Matching a required volume per atom of HfO2 (P4_2/mnm) through the strain along [110] under uniaxial stress

I wanted to know at which strain along [110] under uniaxial stress the volume per atom of HfO2 (P4_2/mnm) would come to 12.43 Å³, within 0.01 Å³. This was worked out with PBEsol calculations in VASP. Calculations could be done only for the settings 0, +1, +2 and +3 %, and no values between or beyond these were available.

The first setting tried was 0 %, and the result was 12.34 Å³. At this point the value was too low. From physics, stretching a crystal usually gives it more volume. Following this, +1 % was run next and gave 12.43 Å³. This was close enough to 12.43 Å³: +1 % gave 12.43 Å³, and the search was finished after two runs.